Minimum direct gap among crystals of space group I-4m2

Target: a minimum direct gap of 4.07 eV, within 0.10 eV. Candidates: 13 crystals of space group I-4m2. Method: MS2 in VASP, one calculation at a time.

The mean atomic mass is known for all of them. It is listed below.

| candidate | mean atomic mass (u) |
|---|---|
| AlGa2As3 | 65.2 |
| Y2AlInN4 | 47.0 |
| HfTiSi2O8 | 34.2 |
| Cd3Hg2Se5 | 113.3 |
| Cd3Hg2Te5 | 137.6 |
| HfSi2GeO8 | 36.3 |
| Cd3Hg2S5 | 89.9 |
| Si3Ge5Sn2 | 68.5 |
| AlB2N3 | 15.1 |
| GeSnO4 | 42.6 |
| HfGeO4 | 52.5 |
| HfSi2SnO8 | 40.1 |
| SiGe4 | 63.7 |

Earlier results for crystals of space group I-4m2 show a trend. Those with a higher mean atomic mass mostly have a smaller minimum direct gap. This guides the choice.

Start with HfSi2SnO8. Result: 3.46 eV.

Too low. Next comes a crystal with a lower mean atomic mass, HfTiSi2O8 (34.2 u). Result: 3.10 eV.

With HfTiSi2O8 the result got worse, not better. So the mean atomic mass is not the whole story. The search continues. Since the result is too low, the next candidate has a lower mean atomic mass. This is AlB2N3, with 15.1 u. Its result: 4.02 eV.

This crystal matches the target 4.07 eV. The search stops after three runs.